# A search over the biaxial strain in the (110) plane for the volume per atom of SrHfO3 (P4/mbm)

Using PBE as run in CP2K, calculations are performed for SrHfO3 (P4/mbm) at several values of the biaxial strain in the (110) plane until its volume per atom lies within 0.040 Å³ of 13.288 Å³. Only the settings -4.5, -3, -1.5 and 0 % are available for the runs.

At 0 %, the first run gives a value of 13.901 Å³.

Stretching a crystal usually gives it more volume, as is known from physics. With the current value too high, this fixes the side on which the next setting lies, and -1.5 % was therefore run. Its result was 13.597 Å³.

A linear estimate from the last two points puts the target at roughly -3.0 %. The next run is therefore made at -3 %, the nearest available setting, and gives 13.303 Å³.

This result lies close enough to the target, so no further runs are needed.